Which of the crystals of space group P3m1 that contain carbon has the formation energy I want?

The aim is a crystal with a formation energy of -0.640 eV/atom, within 0.060 eV/atom, chosen from 12 crystals of space group P3m1 that contain carbon. Candidates are calculated one by one with PBE in SIESTA 5.4.2. From earlier calculations I already know the volume per atom of each candidate:

| candidate | volume per atom (Å³) |
|---|---|
| TaNbC2 | 11.27 |
| Nb2WCN2 | 10.87 |
| TaSi5C6 | 11.28 |
| HfSnPbC | 22.28 |
| VSiSnC | 18.30 |
| TiWC2 | 12.48 |
| Ge4PbC3 | 17.32 |
| Si5SnC6 | 11.58 |
| TaWC | 13.30 |
| HfTa3Al2C2 | 14.97 |
| VWCO | 11.73 |
| Ge3Sn2Pb4C3 | 24.75 |

Within crystals of space group P3m1 that contain carbon, earlier results point to a trend: the volume per atom and the formation energy mostly increase together. I choose the next candidate with this in mind.

1. For HfSnPbC, the first candidate, I find 0.741 eV/atom.
2. Too high, then. I move to TiWC2, whose volume per atom is smaller at 12.48 Å³, and get 0.049 eV/atom.
3. The result is too high. The next candidate should have a smaller volume per atom, so I take Nb2WCN2, with 10.87 Å³, and obtain -0.924 eV/atom.
4. From a linear estimate based on the last two results, the target should lie near a volume per atom of 11.34 Å³. The closest remaining candidate is TaSi5C6 (11.28 Å³). It gives -0.115 eV/atom.
5. Since the value lies above the target, I choose a crystal with a smaller volume per atom. This is TaNbC2 (11.27 Å³), which gives -0.660 eV/atom.

That meets the target -0.640 eV/atom within the tolerance, so the search ends with this crystal.